## Screening crystals of three elements for a target minimum direct gap

Which of 13 crystals of three elements has a minimum direct gap of 2.09 eV, to within 0.10 eV? To answer this, the minimum direct gap is calculated candidate by candidate with B3PW91, using PySCF 2.15.1. All calculations start from crystal structures that had been relaxed beforehand with PBE+D3(BJ). To guide the search, we use the mean atomic mass, which is known for each candidate and is shown below.

```
candidate,structure,mean atomic mass (u)
InAlN2,P-6m2,42
CuBiCl4,C2/m,69
BiSbTe3,R3m,143
SnPbP2,P3m1,97
LiCuBr2,P-4m2,58
AlBN2,P-6m2,16
HfSeS,P-3m1,97
AlB3N4,Pmm2,14
LaAlTe3,P3m1,110
SiPbCl6,C2,56
HfSeS,P3m1,97
Bi2Te2Se,R3m,150
SnSeS,P2/m,77
```

For crystals of three elements, earlier results indicate that a higher mean atomic mass mostly comes with a smaller minimum direct gap, so the next candidate is picked accordingly.

The first candidate is SnPbP2, for which the minimum direct gap comes out as 1.75 eV. Because the last result is too low, we move to SnSeS, whose mean atomic mass of 77 u is lower. The calculation yields 2.05 eV. That agrees with the target of 2.09 eV closely enough, so this is the crystal in question, and the search stops.